# Looking through films with (100) faces for the required ionisation energy

Among 11 films with (100) faces, I am looking for one with an ionisation energy of 5.440 eV, within 0.080 eV. I calculate the ionisation energy one candidate at a time with PBEsol in VASP 6.6.1.

Here are the known values of the band gap for the candidates, taken from earlier calculations.

```
candidate       crystal structure    film  band gap (eV)
Ga3AsP2(100)               Cmc2_1  17.5 Å          1.177
Al5As2P3(100)                Imm2   7.9 Å          1.235
ZnSiO3(100)                  C2/m   5.9 Å          2.549
Na3VO4(100)                 I-42m  12.5 Å          2.481
Hg5SeS4(100)                I-4m2   4.2 Å          1.145
Si4SnC(100)                  Imm2   3.6 Å          1.049
KMnCuS2(100)                I-4m2   3.9 Å          0.174
ZnCd2SeS2(100)               Imm2   4.1 Å          2.188
Sc5InN6(100)                 C2/m   6.8 Å          0.720
Sb2PClO(100)               P4/nmm   3.9 Å          0.736
In5SbP4(100)                I-4m2   4.3 Å          1.056
```

To choose the next candidate, I relied on earlier results for films with (100) faces: in these, a larger band gap mostly comes with a higher ionisation energy. I started with Sc5InN6(100). Its ionisation energy comes out as 3.779 eV. The value is below the target. I therefore chose ZnCd2SeS2(100), with its larger band gap of 2.188 eV, and got 5.885 eV. Since the result is too high, I moved to Al5As2P3(100), whose band gap is smaller at 1.235 eV. The result is 5.616 eV. Drawing a straight line through the two latest results suggests a band gap of roughly 0.611 eV. The closest remaining crystal is Sb2PClO(100), at 0.736 eV, which yields 4.955 eV. A straight line through the last two results puts the target at a band gap of about 1.102 eV. Of the remaining candidates, Hg5SeS4(100) comes nearest (1.145 eV), and it gives 5.435 eV. With 5.435 eV for Hg5SeS4(100), the target of 5.440 eV is met. In all I made five runs.